I want to find which of 15 sheets that contain oxygen has an ionisation energy of 8.0 eV, within 0.2 eV. I calculate the ionisation energy for one candidate at a time with LDA in CP2K 2026.2. Listing the band gap of each candidate, taken from calculations done before:

| candidate | form | band gap (eV) |
|---|---|---|
| TiGeO3 | single layer | 1.65 |
| SnO | 3 layers | 0.29 |
| CrBrO | 2 layers | 0.27 |
| PbO | 2 layers | 2.26 |
| LaIO | 2 layers | 3.64 |
| BiSbBr2O2 | single layer | 1.72 |
| Si2CO2 | 2 layers | 2.69 |
| AlClO | single layer | 6.12 |
| LaBiS2O | single layer | 0.75 |
| SnPbO2 | 2 layers | 1.07 |
| MoO3 | single layer | 1.20 |
| BiClO | 2 layers | 2.41 |
| Tl2O | 4 layers | 0.56 |
| SnO2 | single layer | 2.76 |
| BiBrO | single layer | 2.24 |

Earlier results for sheets that contain oxygen show that those with a larger band gap mostly have a higher ionisation energy. I use this to choose the next candidate.

Candidate 1 is TiGeO3. Result: 5.8 eV. Too low. I moved to LaIO, whose band gap is larger (3.64 eV), and got 6.7 eV. Below target. Next candidate: AlClO, band gap 6.12 eV, which is larger. It gives 7.9 eV. Good enough: this crystal meets the target, and it took three runs.